**Finding the share of Zn replaced by Mg that gives Zn2SeS (P-4m2) the wanted band gap**

This section looks for the share of Zn replaced by Mg that brings the band gap of Zn2SeS (P-4m2) to 2.70 eV within 0.06 eV. Each run is a PBEsol calculation in VASP. The available settings are 0, 25, 50, 75 and 100 %. Nothing in between can be computed.

Our starting point is 25 %, with a result of 1.78 eV.

That is too low. One run does not tell us which way to go, so we make a second run at 50 %, which gives 2.13 eV.

The linear estimate from the last two runs is about 91 %. At 100 %, the nearest available setting, we get 2.71 eV.

This value is close enough to the target, and we stop after three runs.

All runs from this page are collected below, in the order in which they were done.

| share replaced (%) | band gap (eV) |
|---|---|
| 25 | 1.78 |
| 50 | 2.13 |
| 100 | 2.71 |